Which of 11 crystals that contain tantalum has a density of states near the Fermi level of 0.48 states/eV per atom, within 0.02 states/eV per atom? Candidates are calculated one by one with r2SCAN in VASP. Before this step, each structure was relaxed with PBEsol.

Mean atomic mass, already available, per candidate:

| candidate | mean atomic mass (u) |
|---|---|
| TaCo6W (P-6m2) | 89.8 |
| TaCo (WC type) | 119.9 |
| TiTaVC3 (I4mm) | 52.6 |
| ZrTaN2 (P4/mmm) | 75.0 |
| TiTaSi2 (Pmm2) | 71.2 |
| Ti2Ta2NbIr5 (P4/mmm) | 151.2 |
| HfTaSi2 (Pmmm) | 103.9 |
| TaAlNi2 (Heusler) | 81.3 |
| TaVBe2C2 (P-6m2) | 45.7 |
| TiTaIr2 (P4/mmm) | 153.3 |
| BaSrTa2O6 (Amm2) | 68.3 |

Earlier results on crystals that contain tantalum show a trend: where mean atomic mass is higher, density of states near the Fermi level is mostly higher. Candidates are chosen with this in mind.

1. Starting with TaCo, the density of states near the Fermi level comes out as 0.92 states/eV per atom.
2. Result too high. Next candidate TaVBe2C2, mean atomic mass 45.7 u, lower than before. Result 0.44 states/eV per atom.
3. Linear estimate: mean atomic mass near 51.9 u. TiTaVC3, at 52.6 u, is nearest among those left and gives 0.42 states/eV per atom.
4. TiTaVC3 breaks the rule of thumb. Other factors besides mean atomic mass matter here. Result too low. Next candidate BaSrTa2O6, mean atomic mass 68.3 u, higher than before. Result 0.23 states/eV per atom.
5. Against expectation, BaSrTa2O6 lands further from the target. So mean atomic mass is not the only factor. Result too low. Next candidate HfTaSi2, mean atomic mass 103.9 u, higher than before. Result 0.46 states/eV per atom.

This crystal is the one the search was looking for.